The task is to find the biaxial strain in the (001) plane at which the maximum zone-centre phonon frequency without LO shift of ZrSO (P4/nmm) reaches 563.1 cm⁻¹, to within 2.0 cm⁻¹. Calculations with PBE in VASP are used to answer it. For this study, calculations are possible at -1, 0, +1 and +2 % and at no other setting.

At +1 % the result is 536.0 cm⁻¹. That is too low. To establish the direction, a second run at -1 % was made, giving 564.2 cm⁻¹.

That lies within tolerance, and no further runs are needed. For exactly 563.1 cm⁻¹, interpolation between the runs gives a setting of about -0.92 %.